Finding the biaxial strain in the (100) plane at which InAlN2 (Cm) reaches a target minimum direct gap

At which biaxial strain in the (100) plane does the minimum direct gap of InAlN2 (Cm) reach 1.18 eV, within 0.01 eV? Calculations with optB88-vdW in CP2K are used to find it. The crystal structures had been relaxed beforehand with r2SCAN. The choice of setting is restricted to -1.2, 0, +1.2 and +2.4 %.

At 0 %, the result is 1.27 eV. The value is too high, and a single point gives no direction. A second run at −1.2 % gives 1.36 eV. A straight line through the last two runs reaches the target at about +1.2 %. The nearest available setting is +1.2 %, which gives 1.18 eV. This is within the tolerance, and the search ends after three runs.